Determination of the strain along [1-100] under uniaxial stress at which MoSe2 (R3m) attains a specified minimum direct gap

Which strain along [1-100] under uniaxial stress gives MoSe2 (R3m) a minimum direct gap of 1.571 eV, to a tolerance of 0.005 eV? Runs with LDA in SIESTA 5.4.2 settle the question. The available runs are limited to the settings 0, +0.5, +1 and +1.5 %.

The search begins at 0 %, which gives 1.580 eV.

At the extreme setting used first, the value was too high. This leaves only the settings on one side to be tried. The run at +0.5 % gives 1.555 eV. Between the adjacent settings 0 % and +0.5 % the result passes through the target of 1.571 eV, but neither value is within the tolerance. The best available is 0 %, at 1.580 eV. By linear interpolation the target would be reached at about +0.18 %.